At which biaxial strain in the (0001) plane does ReMoSeS3 (P3m1) attain a volume per atom of 17.72 Å³, within 0.02 Å³? PBE+D3(BJ) calculations in VASP 6.6.1 address this. Runs are available at 0, +0.5, +1 and +1.5 % and at no intermediate values.

We start at 0 % and obtain 17.52 Å³.

At this stage the result is too low. It is known that stretching a crystal usually gives it more volume. The search therefore moves to +0.5 %, which yields 17.62 Å³.

A straight line through the last two runs reaches the target near +1.00 %. The nearest available setting, +1 %, gives 17.72 Å³.

This lies within the tolerance of the target, so the search ends after three runs.